Target: a work function of 4.006 eV, within 0.030 eV. The candidates are 10 films that contain hafnium. Their work function is calculated one by one with PBE in Quantum ESPRESSO.

The mean nearest-neighbour distance of every candidate is known from earlier calculations. It is listed below.

```
candidate       crystal structure    film  mean nearest-neighbour distance (Å)
ZrHfNbN3(100)              P2_1/m  11.2 Å                                2.147
HfTaO4(11-20)                R-3m   3.5 Å                                1.978
HfMoSi(001)                  Pnma  16.4 Å                                2.586
HfSn2(0001)                P6_222  10.3 Å                                2.955
Hf3N2(11-20)                  R3m   4.8 Å                                2.098
ZrHf3N4(100)                 Imm2   4.7 Å                                2.111
ZrHfSi2(010)               Pmc2_1  15.9 Å                                2.582
ZrHf(10-10)                  R-3m   3.7 Å                                2.949
Zr2HfMoC4(010)                 Cm   4.9 Å                                2.133
Zr2Hf3N5(100)                C2/m  14.0 Å                                2.182
```

Earlier results cover films that contain hafnium. In them, a larger work function usually accompanies a larger mean nearest-neighbour distance. That trend guides which candidate comes next.

A first calculation for HfTaO4(11-20) gives 2.781 eV. That is too low. The next candidate has a larger mean nearest-neighbour distance. It is ZrHf(10-10), with a mean nearest-neighbour distance of 2.949 Å. It gives 3.758 eV. The result is too low. Next comes HfSn2(0001), with a larger mean nearest-neighbour distance of 2.955 Å. Its value is 3.990 eV. It matches the target of 4.006 eV. The search stops after three runs.